# Which of the crystals that contain barium has the bulk modulus we want?

Here we have 10 crystals that contain barium, and we look for one with a bulk modulus of 88 GPa, within 3 GPa. The bulk modulus is calculated for one candidate at a time with rev-vdW-DF2 in CP2K 2026.2.

Earlier calculations give us the volume per atom of every candidate, listed here:

| candidate | structure | volume per atom (Å³) |
|---|---|---|
| K3BaSe2Cl | P4/mmm | 39.60 |
| BaPd2P2 | I4/mmm | 19.34 |
| K3BaSe2Br | P4/mmm | 41.01 |
| BaSe3 | Cmcm | 33.97 |
| K3BaSe2I | P4/mmm | 43.57 |
| BaTe | rock salt | 43.56 |
| Ba2Bi2Se5 | P-3m1 | 32.77 |
| BaAl2Te4 | I422 | 35.69 |
| BaGeO3 | cubic perovskite | 12.77 |
| BaLiBi | P-6m2 | 34.06 |

To choose well, we use what earlier results show for crystals that contain barium, namely that a larger volume per atom mostly comes with a lower bulk modulus. First we calculate K3BaSe2I and get a bulk modulus of 19 GPa. To bring the value up, we go to a crystal with a smaller volume per atom: BaPd2P2, at 19.34 Å³. This gives 90 GPa. So this is the crystal we were looking for, and the search stops here after two runs.